We searched 9 crystals of three elements for one with an effective electron mass of 0.609 mₑ, within 0.030 mₑ, calculating the effective electron mass of each candidate in turn with PBE+rVV10L in VASP. All structures used here had first been relaxed with PBE. For each candidate, the minimum direct gap was available from previous calculations. These values are listed here.

\begin{tabular}{lrr}
\hline
candidate & structure & minimum direct gap (eV) \\
\hline
Na2PbO2 & C2/c & 1.9 \\
ScNbO4 & Cmmm & 2.1 \\
La2MgO4 & I4/mmm & 2.6 \\
Cd6SeS5 & P3m1 & 0.6 \\
Zn6SeS5 & P3m1 & 1.4 \\
Sc3In2N5 & R-3m & 1.8 \\
CaTi2O5 & Pmmn & 3.0 \\
Ge2SnN4 & P2\_1/m & 0.9 \\
YAlO3 & cubic perovskite & 3.4 \\
\hline
\end{tabular}

Earlier results for crystals of three elements showed that those with a larger minimum direct gap mostly had a larger effective electron mass, and this guided the choice of candidates. Cd6SeS5 was taken first, and its effective electron mass came out at 0.097 mₑ. Since the value was too low, the next candidate had a larger minimum direct gap. This was Sc3In2N5, with a minimum direct gap of 1.8 eV, and it gave 0.619 mₑ. This was the crystal in question, found after two runs.